Target for this search: a Fermi velocity of 6.017 ×10⁵ m/s, within 0.070 ×10⁵ m/s, among 8 crystals of space group P-4m2 that contain carbon. Candidates are calculated in turn with PBEsol in VASP. For all candidates the mean atomic mass is known in advance, as the table shows.

| candidate | mean atomic mass (u) |
|---|---|
| WSiC2 | 59.0 |
| TaSnC2 | 80.9 |
| TaNbC2 | 74.5 |
| Sn3C | 92.0 |
| ZrTaC2 | 74.0 |
| Ge2SnC | 69.0 |
| NbSnC2 | 58.9 |
| HfTaC2 | 95.9 |

Among crystals of space group P-4m2 that contain carbon, a higher mean atomic mass has mostly gone with a higher Fermi velocity in earlier results, and the choice here follows this.

The search begins with Ge2SnC, which gives 5.640 ×10⁵ m/s. Too low. Next is ZrTaC2, whose mean atomic mass of 74.0 u is higher, with a result of 5.664 ×10⁵ m/s. Since the result is too low, TaNbC2 is chosen next for its higher mean atomic mass of 74.5 u, and it gives 6.059 ×10⁵ m/s. Here the result is within the tolerance around the target 6.017 ×10⁵ m/s, so this is the crystal sought.